For Ni5S8 (C2/m), the biaxial strain in the (001) plane is varied until the calculated mean nearest-neighbour distance equals 2.266 Å within 0.001 Å. All runs use PBE in CP2K. Calculations are available only at the following settings: -2, -1, 0, +1 and +2 %.

At 0 %, the initial run gives 2.268 Å. At this stage the result is too high. It is known that stretching a crystal usually moves its atoms apart. The search therefore moves to -2 %, where the value is 2.258 Å. The target falls between the runs at -2 % and 0 %. The next run is therefore placed at -1 % and gives 2.263 Å. The neighbouring settings -1 % and 0 % give results on either side of 2.266 Å, and both miss the tolerance. The best available setting is therefore 0 %, with 2.268 Å. On a straight line between the two results, the target corresponds to about -0.4 %.